Finding the pressure at which YNbCoAu (Amm2) reaches a target density

This section seeks the pressure that brings the density of YNbCoAu (Amm2) to 10.516 g/cm³, within 0.040 g/cm³. The calculations are done with r2SCAN in GPAW 26.7.0. Only the settings 0, 3, 6 and 12 GPa were available for the runs.

The first run, at 0 GPa, gives 9.652 g/cm³.

It is known that pressure raises the density. With the present value too low, the next run therefore uses 3 GPa, which yields 9.899 g/cm³.

From a straight line through the last two points, about 10.5 GPa should reach the target. Running at the nearest setting, 12 GPa, gives 10.498 g/cm³.

Since this result is close enough to the target of 10.516 g/cm³, the search ends.